# Matching a target band gap within a set of crystals that contain arsenic

Our target is a band gap of 1.28 eV, within 0.06 eV, among 11 crystals that contain arsenic. Candidates are calculated one at a time with PBE+D3(BJ) in PySCF 2.15.1. All structures were taken from an earlier relaxation with PBE.

We start from the mean atomic mass, known in advance for all candidates:

| candidate | structure | mean atomic mass (u) |
|---|---|---|
| Al2GaAsP2 | P3m1 | 43.4 |
| Cu3AsS4 | Pmn2_1 | 49.2 |
| In2SbAs | Pmn2_1 | 106.6 |
| Al2AsP | P-4m2 | 40.0 |
| AlIn3As4 | Pmm2 | 83.9 |
| AgHgAsS3 | Cc | 79.9 |
| InAs | zinc blende | 94.9 |
| AlAs | wurtzite | 51.0 |
| Al5SbAs3P | Imm2 | 51.2 |
| Al3SbAs2 | Imm2 | 58.8 |
| Al6SbAs3P2 | Cm | 47.5 |

Among crystals that contain arsenic, a higher mean atomic mass has mostly gone together with a smaller band gap in earlier results. This trend guides which candidate we try next. First in line is In2SbAs. Its band gap is 0.00 eV. Since the value is too low, the next candidate should have a lower mean atomic mass. We chose Al3SbAs2, with 58.8 u, and found 1.17 eV. Following a straight line through the previous two results, the target lies at a mean atomic mass of about 54.3 u. We therefore take Al5SbAs3P, whose mean atomic mass of 51.2 u is closest among the rest, and obtain 1.14 eV. The rule of thumb fails for Al5SbAs3P, whose result moved away from the target. The mean atomic mass is clearly not all that counts, but we keep going. Being below the target, this calls for a candidate with a lower mean atomic mass. Al6SbAs3P2, at 47.5 u, gives 1.32 eV. Al6SbAs3P2 meets the target with 1.32 eV, after four runs.